**Finding the share of Se replaced by S that gives ScGeSnSbSe5 (P3m1) a target effective electron mass**

We look for the share of Se replaced by S at which ScGeSnSbSe5 (P3m1) has an effective electron mass of 0.624 mₑ, within 0.006 mₑ, and run rVV10 calculations in the unnamed code to find it. A run is possible at 40, 60, 80 and 100 %, and at no setting in between or beyond.

The first run, at 40 %, gives 0.565 mₑ. A value that is too low at the outermost setting leaves only one direction open. The search therefore tries 80 % next and obtains 0.637 mₑ. With the target between the values at 40 % and 80 %, we try 60 % next. It gives 0.621 mₑ. This value falls within the tolerance of the target, so the search ends here after three runs.